Among 14 crystals that contain silicon, one with a bulk modulus of 86 GPa within 5 GPa is sought. GFN1-xTB calculations in tblite, one candidate at a time.

Below are the mean nearest-neighbour distances of all candidates, as calculated earlier.

\begin{tabular}{lrr}
\hline
candidate & structure & mean nearest-neighbour distance (Å) \\
\hline
Si4GeC5 & I-4m2 & 1.944 \\
TiSi8SnC10 & R3m & 1.930 \\
Si3Ge7 & R3m & 2.476 \\
Si14GeSn & P-4m2 & 2.427 \\
Si4Ge6SnPb & C222 & 2.500 \\
Si4GeSn3 & Pm & 2.456 \\
SiGe6Sn5 & P31m & 2.542 \\
SiGe6Sn3 & R3m & 2.519 \\
SiGe2Sn3 & Imm2 & 2.589 \\
Si6GeSn & Cm & 2.441 \\
SiGe3Sn2 & Cm & 2.493 \\
Si3Ge2Sn & Imm2 & 2.462 \\
Si5GeSn2 & P3m1 & 2.482 \\
TiSi4GeN8 & F-43m & 1.911 \\
\hline
\end{tabular}

In earlier results for crystals that contain silicon, mean nearest-neighbour distances and bulk moduli mostly move in opposite directions: a larger mean nearest-neighbour distance usually means a lower bulk modulus. This guides the choice.

Candidate 1 is Si3Ge7, with a bulk modulus of 73 GPa. Since the target is undershot, the next candidate is Si14GeSn, whose mean nearest-neighbour distance is smaller at 2.427 Å, and it returns 82 GPa. Match found after two runs: this crystal meets 86 GPa within tolerance.